# Selecting among crystals that contain aluminium by band gap

To find a crystal with a band gap of 2.9 eV within 0.1 eV among 15 crystals that contain aluminium, candidates are calculated one after another with HSE06@PBE in GPAW. Before these calculations, the geometries were relaxed with PBE.

Each candidate comes with a known mean atomic mass, listed here.

| candidate | structure | mean atomic mass (u) |
|---|---|---|
| RbHf2AlS5O | Amm2 | 65 |
| Al3In2As3P2 | Cm | 60 |
| AlIn2BN4 | P3m1 | 40 |
| AlInCdO4 | Imma | 45 |
| Al2Ga2P3N | Fmm2 | 38 |
| Al2Ga3Sb2As2P | Cm | 69 |
| Al3In3As5P | P3m1 | 69 |
| GaAlN2 | I4_1/amd | 31 |
| GaAl3N4 | P3m1 | 26 |
| Al5GaN6 | R3 | 24 |
| Al4GaInB2P8 | Pm | 35 |
| YAl2InN4 | Cm | 39 |
| Al2TeO6 | Cmmm | 31 |
| Al6Ga2P7N | Cm | 33 |
| AlGa3P4 | Pmm2 | 45 |

The choice is guided by earlier results for crystals that contain aluminium: in these, a higher mean atomic mass mostly comes with a smaller band gap. The first candidate is Al3In3As5P, with a band gap of 1.1 eV. The next candidate, AlInCdO4, has a lower mean atomic mass of 45 u, chosen because the last result was too low. Its result is 2.8 eV. This is the crystal that matches 2.9 eV, found after two runs.